**Finding the biaxial strain in the (0001) plane that gives ScInN2 (R-3m) the wanted strain normal to the plane**

The question is at which biaxial strain in the (0001) plane the strain normal to the plane of ScInN2 (R-3m) reaches 0.8 %, within 0.1 %. I answered it with PW91 calculations in SIESTA. The runs are limited to -1.6, -0.8, +0.8 and +1.6 %.

Starting at +1.6 %, I got -0.8 %.

The current value is too low. The relevant fact here is that a crystal that is stretched in a plane usually gets thinner across it. Following it, the next setting is -0.8 %. That run gives 0.4 %.

A linear estimate through the last two runs points to about -1.60 %. -1.6 % is the nearest setting available, and it gives 0.8 %.

This hits the target: -1.6 % gives 0.8 %.